**Choosing the strain along [001] under uniaxial stress that gives VZn4AlO8 (P2/m) a wanted volume per atom**

The question is at which strain along [001] under uniaxial stress the volume per atom of VZn4AlO8 (P2/m) reaches 10.684 Å³, within 0.007 Å³. Calculations with MACE-MPA-0 in MACE 0.3.16 answer it. Calculations are available only at 0, +0.8, +1.6 and +2.4 %.

The first setting tried is 0 %. The calculation gives 10.634 Å³.

At this point the value is too low. The relevant fact is that stretching a crystal usually gives it more volume. This points to +0.8 % as the next setting. The run gives 10.682 Å³. The result falls inside the tolerance. The search is complete.